The target is a mean nearest-neighbour distance of 1.737 Å for Ba2HgB2O6 (R-3m), within 0.001 Å, and the variable to adjust is the pressure. Each run was a calculation with PBE in GPAW 26.7.0. It should be said that runs could only be carried out at 0, 2.5, 5 and 7.5 GPa, and no intermediate settings were considered.

A first run was made at 0 GPa, and the result is 1.746 Å.

It is known that pressure usually brings the atoms closer together. As the result up to this point was too high, this pointed towards 5 GPa, which gave 1.729 Å.

The last two runs, joined by a straight line, point to about 2.6 GPa. At 2.5 GPa, the closest setting to that, the value is 1.737 Å.

This lies close enough to the target of 1.737 Å, and the search was therefore stopped after three runs.